This section searches 12 crystals that contain lithium for a band gap of 3.44 eV ± 0.20 eV. Calculations use r2SCAN in VASP 6.6.1, one candidate at a time. All structures had been relaxed beforehand using PBEsol.

Mean atomic mass is already known for each candidate:

| candidate | structure | mean atomic mass (u) |
|---|---|---|
| Ba5NaCaLiN2 | Amm2 | 78 |
| LiAgB2C2 | P-3m1 | 27 |
| LiGa3Tl3Bi | P4mm | 130 |
| LiAuRh2Pb8 | P422 | 172 |
| LiNbCl6 | R-3 | 39 |
| Li7SbO6 | R3 | 19 |
| LiGaS2 | Pna2_1 | 35 |
| Li4SO | P4/mmm | 13 |
| LiAlS2 | R3m | 25 |
| LiMnF3 | P2_13 | 24 |
| LiSn2BiO6 | R3 | 55 |
| KLiTaNbO6 | C2 | 42 |

In earlier results for crystals that contain lithium, mean atomic mass and band gap mostly move in opposite directions: a higher mean atomic mass means a smaller band gap. This informs which candidate is tried.

The first candidate is LiAuRh2Pb8. Its band gap is 0.00 eV.

Since the value is below the target, Ba5NaCaLiN2 is chosen for its lower mean atomic mass (78 u). Result: 0.00 eV.

Too low. Next candidate with a lower mean atomic mass: Li4SO (13 u), result 3.26 eV.

The crystal sought has been found, after three runs.